Calculations with PBE in CP2K were run to find the biaxial strain in its plane that brought the mean nearest-neighbour distance of TaMoSe2S2 (single layer) to 2.4916 Å within 0.0007 Å. Runs were restricted to 0, +0.5, +1 and +2 %.

The search started at 0 %, which gave 2.4781 Å. Because stretching a crystal usually moves its atoms apart, and because the value so far was too low, the search continued with +1 %. This run gave 2.4845 Å. A linear estimate from the last two results put the target at about +2.11 %. The run was made at +2 %, the closest setting, and gave 2.4915 Å. That value lay within the tolerance, and the search was closed.